# Picking a crystal by its Debye temperature from elemental crystals

Among 9 elemental crystals, which reaches a Debye temperature of 149.2 K to within 20.0 K? VASP 6.6.1 calculations with AM05, one candidate at a time, will tell.

Earlier calculations give the following mean nearest-neighbour distances for the candidates.

```
candidate      mean nearest-neighbour distance (Å)
Pt (fcc)                                    2.7624
C (diamond)                                 1.5384
Au (fcc)                                    2.8812
Ca (fcc)                                    3.8797
Cu (fcc)                                    2.5215
Ge (diamond)                                2.4711
Sr (hcp)                                    4.2114
Co (hcp)                                    2.4322
Ge (P4_32_12)                               2.4943
```

In earlier results for elemental crystals, mean nearest-neighbour distances and Debye temperatures mostly move in opposite directions: a larger mean nearest-neighbour distance, a lower Debye temperature. The selection follows this trend.

Cu comes first and gives 377.6 K. Since that is too high, Pt, with a larger mean nearest-neighbour distance of 2.7624 Å, is next. Result: 244.1 K. Linear estimate: mean nearest-neighbour distance ≈ 2.9336 Å. Closest remaining candidate: Au, at 2.8812 Å. Result: 149.9 K. It meets the target 149.2 K, and the search ends with this crystal.